We look for a crystal among 12 crystals of space group Pm that contain selenium whose formation energy is −0.652 eV/atom, to within 0.030 eV/atom. Each candidate is calculated in turn, using rev-vdW-DF2 in CP2K.

The table below lists the mean atomic mass of each candidate, which is already known.

| candidate | mean atomic mass (u) |
|---|---|
| Ge2Sn2TeSe3 | 93.40 |
| Mo4Te5Se3 | 104.89 |
| NbMoSe2S2 | 68.49 |
| Ge4Se3S | 69.94 |
| NbW3Se7S | 102.44 |
| NbMo3SeS7 | 57.01 |
| W4Te5Se3 | 134.19 |
| ReW2MoSe8 | 106.80 |
| Sn4Te2SeS | 105.13 |
| TiWMo2Se8 | 87.95 |
| WSeS | 98.29 |
| Ti4Te5Se3 | 88.87 |

Among crystals of space group Pm that contain selenium, a higher mean atomic mass mostly goes with a higher formation energy. The search uses this rule to choose the next candidate. Candidate one is Mo4Te5Se3. Its calculated formation energy is −0.288 eV/atom. Too high, so we move to a lower mean atomic mass. The candidate is TiWMo2Se8, at 87.95 u. The calculation yields −0.633 eV/atom. This matches the target of −0.652 eV/atom within the tolerance. It is the crystal that was sought.